Thickness of a hydrogen-capped film with (001) faces as a control parameter for the ionisation energy of Si (diamond)

For Si (diamond), the thickness of a hydrogen-capped film with (001) faces required to bring the ionisation energy to 5.7 eV, within 0.1 eV, was established by a series of PBE calculations with CP2K 2026.2. The search is limited to the values 4.1, 9.6, 15 and 20.5 Å, at which calculations can be performed.

At 9.6 Å, a value of 5.1 eV was obtained.

The first result is below the target, so a second point at 4.1 Å was calculated to find the direction of change. A value of 5.7 eV was obtained. The deviation from the target of 5.7 eV is smaller than the tolerance, and the search was stopped at this point.